**Which value of the pressure gives ZrSiO4 (R-3m) the required band gap**

The task: find the pressure at which ZrSiO4 (R-3m) has a band gap of 3.85 eV, give or take 0.01 eV. Each trial is a PBE calculation run in VASP 6.6.1. Keep in mind that results can be obtained for 0, 2, 4 and 6 GPa only, so those are the settings we can check.

We start at 0 GPa. The result is 3.94 eV. We began at one end of the range and got a value above the target. The search can only continue in one direction now. Trying 2 GPa gives 3.85 eV. The result falls within the tolerance, so the search is finished after two runs.